Searching crystals of three elements for a target band gap

Using LDA in the unnamed plane-wave code, we calculate the band gap of 14 crystals of three elements one after the other until one of them comes within 0.3 eV of 6.4 eV. The mean atomic mass is known beforehand for all candidates and is given in the following table.

```
candidate         structure  mean atomic mass (u)
BiFeO3                  R3m                    63
LiBH4                P6_3mc                     4
ScCo3B2              P6/mmm                    41
BaZrS3                 Pnma                    65
ScPdGe                P-62m                    75
Na3HSe                Pm-3m                    30
In3SbTe2               Immm                   120
BHO2                 P2_1/c                    11
ZnSiP2         chalcopyrite                    39
LaCrO3     cubic perovskite                    48
CaWO4                I4_1/a                    48
GaCuSe2        chalcopyrite                    73
BaTiO3                  R3m                    47
K2SO4                  Pnma                    25
```

In crystals of three elements, as earlier results show, the band gap mostly decreases as the mean atomic mass becomes higher. This served as our guide in the search.

For ScPdGe, the first candidate, the calculated band gap is 0.0 eV. The last result falls short, so we go to LiBH4, where the mean atomic mass is lower (4 u). The calculation gives 6.4 eV. That matches the target of 6.4 eV, and the search stops after two runs.